The aim is to identify which of 11 crystals that contain yttrium has an effective electron mass of 0.67 mₑ within 0.02 mₑ. Candidates are calculated one after another with rev-vdW-DF2 in CP2K 2026.2.

The following table lists the band gap of every candidate, as known from earlier calculations.

| candidate | structure | band gap (eV) |
|---|---|---|
| CsRbYTlCl6 | F-43m | 3.955 |
| YScAl4N6 | Cm | 2.595 |
| BaYSe2F | P4/mmm | 1.464 |
| YAl2Ga3N6 | Cm | 1.914 |
| YAlGaN3 | P2_1 | 2.428 |
| Y3Al2InN6 | P31m | 1.097 |
| YAl2In3N6 | Cm | 0.846 |
| YGa2N3 | Immm | 0.697 |
| YAl2InN4 | P-42m | 1.223 |
| YAl2Ga2InN6 | P1 | 1.759 |
| YAlN2 | R-3m | 0.674 |

For crystals that contain yttrium, it is known from earlier results that a larger band gap is mostly accompanied by a larger effective electron mass. This trend is used to select the next candidate.

The first candidate is YAl2In3N6, for which an effective electron mass of 0.16 mₑ is obtained.

This result is below the target, so a crystal with a larger band gap is taken next: YScAl4N6, whose band gap is 2.595 eV. It gives 0.80 mₑ.

From the last two results, a linear estimate points to a band gap of roughly 2.240 eV. Among those left, YAlGaN3 is closest with 2.428 eV. It returns 0.67 mₑ.

This is within the tolerance around the target of 0.67 mₑ, so this crystal is the one sought. The search is ended after three runs.